The question is at which biaxial strain in the (001) plane the minimum direct gap of NaV4SbO12 (P-1) reaches 1.702 eV, within 0.006 eV. Calculations with r2SCAN in VASP 6.6.1 provide the answer. Before the calculations, the structures were relaxed with PBEsol. Calculations are available only at 0, +1, +2 and +3 %, so the search is confined to these settings.

The first calculation, at +1 %, gives 1.664 eV.

The value is too low, but the direction of the required change is not yet known. A calculation at +2 % gives 1.698 eV. This lies within the tolerance, and the search ended there.